The question addressed was at which isotropic strain the pressure of Al (fcc) attains −5.7 GPa, within 0.2 GPa. It was answered by r2SCAN calculations performed with the unnamed plane-wave code. Runs are available at +0.5, +1, +1.5, +2 and +2.5 % only.

The first run, at +1.5 %, gave −3.7 GPa. A value that is too high has been obtained up to this point. Since compressing the lattice raises the pressure, the setting +2.5 % is selected next, and the result is −5.8 GPa.

The target is reached at +2.5 %, with −5.8 GPa. The search was thus completed after two runs. An exact value of −5.7 GPa would, by interpolation between the runs, correspond to about +2.452 %.